Out of 16 crystals that contain rhenium, one with a formation energy of −1.1725 eV/atom is sought, within 0.0800 eV/atom. Each candidate is calculated in turn with optB88-vdW in SIESTA. The mean atomic mass is already known for every candidate:

```
candidate   structure  mean atomic mass (u)
Re2MoO9         P-3m1                    51
ReTcO6         P4/mmm                    47
ReSnTe4          P2/m                   136
PtReTe4          P2/m                   149
ReWTe2S2         P3m1                   115
Re2W2Te7Se         Pm                   143
ScTaV2Re2        Imm2                   117
ReWMoO9          P3m1                    51
ZnNi2Re          Pmmm                    92
Ti3ReSe3S5       P3m1                    61
Re4Se3S5           Pm                    95
ReSnSe4          P2/m                   103
TaReMoP3         Amm2                    93
PtReS4           P2/m                    85
PtReSe4          P2/m                   116
VRe         CsCl type                   119
```

Among crystals that contain rhenium, a higher mean atomic mass mostly goes with a higher formation energy, according to earlier results. The search uses this as a guide.

For a start, Re2W2Te7Se is taken. Its formation energy is 0.0218 eV/atom. Too high. The search moves to a lower mean atomic mass and takes ZnNi2Re (92 u). Its result is −0.0653 eV/atom. Since the value is too high, Re2MoO9 is chosen next for its lower mean atomic mass, 51 u. It gives −1.9993 eV/atom. By a linear estimate from the last two results, the target lies near a mean atomic mass of 69 u. The closest candidate left is Ti3ReSe3S5 (61 u). It gives −1.1474 eV/atom. Ti3ReSe3S5 gives −1.1474 eV/atom, which meets the target. The search needed four runs.